# GeBi2Te2S2 (I-4m2): reaching a set lattice parameter c by adjusting pressure

For GeBi2Te2S2 (I-4m2), I want to know at which pressure the lattice parameter c equals 10.42 Å to within 0.02 Å. I run VASP with PBEsol at a series of settings to find out. My runs are restricted to 0, 2, 4, 6 and 8 GPa.

My first calculation was at 0 GPa. The result is 10.90 Å. The value so far was too high. Since pressure usually shortens the lattice parameters, I moved to 4 GPa, on the side this points to, and obtained 10.62 Å. Drawing a straight line through the last two results, I estimate the target at roughly 6.9 GPa. I ran the closest available setting, 6 GPa, and got 10.52 Å. On a linear estimate through the last two runs, the target lies at about 8.0 GPa. I used 8 GPa, the nearest available, and obtained 10.42 Å. This result lies within the tolerance, and I ended the search at this point.